How the pressure sets the c-axis thermal expansion coefficient at 300 K of AlN (wurtzite)

Using PBEsol in Quantum ESPRESSO, we will search for the pressure at which the c-axis thermal expansion coefficient at 300 K of AlN (wurtzite) comes to 1.5 ×10⁻⁶/K, allowing a deviation of 0.1 ×10⁻⁶/K. Before you choose, check which settings are available. The calculations exist only for 0, 5, 10, 15 and 20 GPa.

As a first run, we take 0 GPa. This gives 2.6 ×10⁻⁶/K. With the first run at the end of the range and its value too high, the settings on one side are all that is left. The run with 10 GPa gives 1.5 ×10⁻⁶/K. That is within the tolerance of the target, so the search is finished.